The aim is to find, among 10 crystals of the CsCl type, one with a density of states near the Fermi level of 0.225 states/eV per atom (tolerance 0.050 states/eV per atom). Each candidate is calculated in turn with PBEsol in Elk 10.4.9. Structures were relaxed beforehand with r2SCAN. Candidates and their mean atomic mass, known beforehand:

```
candidate	mean atomic mass (u)
AlNi	43
TiPt	121
ZrRu	96
ZnAg	87
TaRu	141
LaCd	126
InPd	111
AgRu	104
CdAg	110
PtRu	148
```

For crystals of the CsCl type, earlier results mostly pair a higher mean atomic mass with a higher density of states near the Fermi level, and this guides the search. The search begins with ZrRu, at 0.312 states/eV per atom. Too high. Next is ZnAg, with the lower mean atomic mass of 87 u, giving 0.244 states/eV per atom. That is within tolerance. This crystal is the one looked for, and the search ends.